The aim is to find the strain along [100] under uniaxial stress at which Hf2SiGeO8 (I-4) attains a mean nearest-neighbour distance of 1.7953 Å, to within 0.0010 Å. Calculations with MACE-MPA-0 in MACE provide the answer. Only the settings -3, -1.5, 0, +1.5 and +3 % enter the calculations, so the answer must come from among them.

The first run, at 0 %, gives 1.8006 Å.

The value so far is too high. Since stretching a crystal usually moves its atoms apart, the search moves to -1.5 %, which gives 1.7950 Å.

With this result inside the tolerance, the search concludes.

Interpolating between the runs, we expect exactly 1.7953 Å at about -1.42 %.